At which pressure does the volume per atom of B4AsP2N (Amm2) come to 10.592 Å³, within 0.030 Å³? Calculations with PET-OMat-S in UPET answer this. Runs are available only at the following settings: 0, 4, 8 and 12 GPa.

Starting at 0 GPa, the calculation gives 10.852 Å³.

Going to 4 GPa is the natural next step, because the value is too high and pressure lowers the volume per atom. The run at 4 GPa gives 10.600 Å³. This result is close enough to the target of 10.592 Å³, and the search stops after two runs.